The aim is a volume per atom of 11.190 Å³ for AlBiO3 (R3m), within 0.050 Å³, and the biaxial strain in the (0001) plane needed for it is determined by calculation (PBEsol, Quantum ESPRESSO). Calculations can be carried out only at the following settings: -2.4, -1.2, 0, +1.2 and +2.4 %.

A first run was made at 0 %, giving 11.050 Å³.

The result so far is too low. Given that stretching a crystal usually gives it more volume, the appropriate next setting is +1.2 %, and the value obtained with it is 11.279 Å³.

Between the neighbouring settings 0 % and +1.2 %, the results pass the target of 11.190 Å³, yet neither is within the tolerance. It is estimated by linear interpolation that the target is reached at about +0.7 %. The closest value obtained is 11.279 Å³, with +1.2 %.